At which biaxial strain in the (001) plane does the Fermi velocity of Cu2AgAu (Pmm2) reach 9.414 ×10⁵ m/s, within 0.010 ×10⁵ m/s? Calculations with PBE in CP2K answer this. Calculations are available only at -1, -0.5, 0, +0.5 and +1 %.

At +0.5 %, the first run gives 9.177 ×10⁵ m/s. This is too low, and one run does not show which way to go, so a second run follows at 0 %. It gives 9.231 ×10⁵ m/s. The last step went the right way but not far enough, so the next run is at −0.5 %. It gives 9.322 ×10⁵ m/s. Through the last two results, a straight line meets the target at about −1.01 %, so the next run is at −1 %. It gives 9.419 ×10⁵ m/s. That is close enough to 9.414 ×10⁵ m/s. The search needed four runs in all.